# In4SbAs2P (R3m): finding the biaxial strain in the (0001) plane that gives a chosen mean nearest-neighbour distance

The task is to find the biaxial strain in the (0001) plane that gives In4SbAs2P (R3m) a mean nearest-neighbour distance of 2.670 Å, to within 0.001 Å. The mean nearest-neighbour distance is calculated with PET-OMat-S in UPET 0.3.1. Only the settings -2.25, -1.5, -0.75 and 0 % can be computed.

A first calculation at -2.25 % gives 2.643 Å. The current value is too low. Since stretching a crystal usually moves its atoms apart, the setting should move accordingly. The next run uses -0.75 %. Its value is 2.662 Å. A straight line through the last two runs reaches the target at about -0.12 %. The nearest available setting is 0 %, and it gives 2.670 Å. The target is reached at 0 %, where the value is 2.670 Å. This took three runs.